Among 9 crystals that contain oxygen, we want one whose band gap comes to 4.65 eV, within 0.10 eV. Calculations run one candidate at a time with G0W0@PBE in VASP. For the structures, we relied on a prior relaxation with PBEsol.

We already have the mean atomic mass for all candidates, as listed below.

```
candidate  structure  mean atomic mass (u)
LiGeBO4          I-4                 22.05
Tl3SbO3          R3m                111.84
SnSiO4         F-43m                 35.13
LaAlO3        I4/mcm                 42.78
AlGa3O6           R3                 33.21
Ti2SiO6           C2                 24.42
HfTi3O8           Pm                 37.51
SnSiO4          Pnc2                 35.13
CsInO2      P6_3/mmc                 69.93
```

For crystals that contain oxygen, earlier calculations suggest that the mean atomic mass and the band gap tend to move in opposite directions: a higher mean atomic mass mostly means a smaller band gap. That guides which candidate to try.

The first candidate is Ti2SiO6, and its band gap comes out as 6.34 eV. The value lies above the target, and LaAlO3, whose mean atomic mass of 42.78 u is higher, is tried next. The result is 4.88 eV. The result is too high, so the next mean atomic mass should be higher. CsInO2 has 69.93 u. It gives 3.35 eV. The search stops here without a match. Going by the results so far and the rule that guided the search, the crystal we are after should have a mean atomic mass between 42.78 u and 69.93 u, but none of the candidates not yet tried falls in that range. The closest result came from LaAlO3, at 4.88 eV. This took three runs in total.